Among 13 crystals of space group P-43m, we seek a lattice thermal conductivity at 300 K of 228.9 W/(m K), within 9.0 W/(m K). Each trial is one PBEsol calculation in VASP. From earlier calculations, the candidates have the following values of transverse speed of sound.

| candidate | transverse speed of sound (km/s) |
|---|---|
| In4BiP3 | 2.12 |
| SiC7 | 10.01 |
| Mg3HgSe4 | 1.79 |
| Be4TeSe3 | 3.29 |
| Mg3PbSe4 | 1.03 |
| Mg3ZnSe4 | 2.14 |
| Ga3InP4 | 3.24 |
| NbCu3Se4 | 2.09 |
| Ga3AlAs4 | 2.93 |
| Al3BN4 | 6.62 |
| Si3C5 | 8.17 |
| InB3N4 | 5.35 |
| Zn4Se3O | 2.29 |

Earlier results for crystals of space group P-43m show that a higher transverse speed of sound mostly goes with a higher lattice thermal conductivity at 300 K. This guides the choice.

1. First, Mg3PbSe4. Its lattice thermal conductivity at 300 K comes out as 1.6 W/(m K).
2. This is too low, so a crystal with a higher transverse speed of sound comes next: Al3BN4, with a transverse speed of sound of 6.62 km/s. It gives 105.4 W/(m K).
3. The result is below the target, so we move to a higher transverse speed of sound and take SiC7, at 10.01 km/s. Result: 285.6 W/(m K).
4. By a straight line through the last two points, the target needs a transverse speed of sound near 8.94 km/s. Si3C5, with 8.17 km/s, is closest among the rest and yields 232.7 W/(m K).

The search ends here: this crystal is the one sought, after four runs.